# Screening of crystals that contain hafnium for a chosen effective electron mass

Using SIESTA with PBEsol+U, effective electron mass is calculated candidate by candidate to find which of 8 crystals that contain hafnium reaches 0.436 mₑ within 0.040 mₑ. Geometry relaxation had been carried out with PBE before these calculations. As a starting point, the table below gives the minimum direct gap of each candidate from earlier calculations.

```
candidate   structure  minimum direct gap (eV)
HfSn3O8          P2/m                    1.057
ZrHfSi2O8          P2                    3.845
KHf2BiO6         C2/m                    3.155
ZrHfGe2O8          P2                    3.190
ZrHfGe2O8         I-4                    3.885
ZrHf2SnO8        Pmm2                    2.256
HfGe3O8          P2/m                    1.016
Ba2SrHf3O9     P4/mmm                    3.742
```

Among crystals that contain hafnium, a larger minimum direct gap has mostly gone with a larger effective electron mass in earlier results. The choice of candidates follows this trend.

The first candidate, HfGe3O8, gives an effective electron mass of 0.236 mₑ.

Since the value is too low, HfSn3O8 is tried next, having a larger minimum direct gap of 1.057 eV. It yields 0.214 mₑ.

With HfSn3O8, the rule of thumb based on minimum direct gap fails, and the result moves away from the target. The search continues. Next is ZrHf2SnO8, whose minimum direct gap of 2.256 eV is larger. Its result is 0.434 mₑ.

This identifies the crystal sought, which concludes the search.